The aim here is to find the thickness of a film with (001) faces at which NaIO4 (I4_1/a) attains an electron affinity of 6.13 eV, to within 0.02 eV. The answer comes from calculations with SCAN, run in VASP. The crystal structures used here had previously been relaxed with r2SCAN. Within this study, a crystal can be computed at 5.9, 8.8, 11.7 and 14.7 Å only.

An initial run is made at 5.9 Å, and it gives 5.72 eV. With the extreme setting of the first run giving too low a result, every remaining candidate lay on a single side of it. Of these, 8.8 Å was tried next, and the calculation returned 5.96 eV. The last step went the right way but not far enough, so the next run is at 11.7 Å, further on. It gives 6.06 eV. The step helped but fell short, so the setting is pushed on to 14.7 Å, giving 6.14 eV. This meets the target within the tolerance, and four runs were needed in all.

The table below lists every run described above, in the order in which the runs were carried out.

| thickness (Å) | electron affinity (eV) |
|---|---|
| 5.9 | 5.72 |
| 8.8 | 5.96 |
| 11.7 | 6.06 |
| 14.7 | 6.14 |